Search for the biaxial strain in the (001) plane that gives NbAlFe2 (Heusler) the wanted density

Here the question is at what biaxial strain in the (001) plane the density of NbAlFe2 (Heusler) comes to 7.446 g/cm³ within 0.010 g/cm³, and it is answered by PBE calculations run in GPAW 26.7.0. Only the settings -1.5, -0.75, 0, +0.75 and +1.5 % were accessible in the calculations.

At -0.75 %, the initial value is 7.491 g/cm³. So far the result is too high, and stretching a crystal usually lowers its density. The search therefore moves to +0.75 %, where the value is 7.343 g/cm³. Next, 0 % is chosen as the available setting nearest to -0.29 %, where a straight line through the last two results meets the target. It gives 7.417 g/cm³. The settings -0.75 % and 0 % are neighbours among those available, and the target of 7.446 g/cm³ lies between their results. Neither result is within the tolerance, however. The closer of the two is 0 %, with 7.417 g/cm³, and a straight line between the two results reaches 7.446 g/cm³ at about -0.29 %.